**A crystal with a chosen volume per atom among crystals of two elements**

Here is how I searched the 11 crystals of two elements for one with a volume per atom of 12.4 Å³, to within 1.0 Å³. Each volume per atom was calculated separately with PBE in VASP.

For every candidate the mean atomic mass was already available, as the table below shows.

| candidate | structure | mean atomic mass (u) |
|---|---|---|
| Cr3B4 | P-43m | 28.46 |
| Tb2N | I4/mmm | 110.62 |
| SiS4 | I4_1/amd | 31.27 |
| Li2F | antifluorite | 10.96 |
| CoH3 | P1 | 15.49 |
| Ti2Ga3 | P4/m | 60.98 |
| Pt2Te | P6_3/mmc | 172.59 |
| CaSc | rock salt | 42.52 |
| RuAs2 | Pnnm | 83.64 |
| Si2I | P6_3/mmc | 61.02 |
| PdTe5 | P-43m | 124.07 |

Since earlier results for crystals of two elements show that a higher mean atomic mass mostly comes with a larger volume per atom, I let this guide the choice.

1. For SiS4, the first one I calculated, the result was 21.4 Å³.
2. Since the result was above the target, I moved to Li2F, with a lower mean atomic mass of 10.96 u, and got 12.8 Å³.

That makes this crystal the one being looked for, and the search stops here.